**Pressure as a control parameter for the volume per atom of ZrTi2Pb3O9 (Cmm2)**

The pressure at which the volume per atom of ZrTi2Pb3O9 (Cmm2) equals 13.22 Å³ within 0.06 Å³ is sought. Calculations are carried out with PBE in VASP. The available settings are limited to 0, 2.5, 5 and 7.5 GPa, and no runs are possible at other values.

At 7.5 GPa, a value of 12.96 Å³ is obtained in the first run.

Because pressure lowers the volume per atom and the current value is too low, 5 GPa is chosen for the next run. It yields 13.21 Å³. This result is accepted as within the tolerance, and the search is concluded.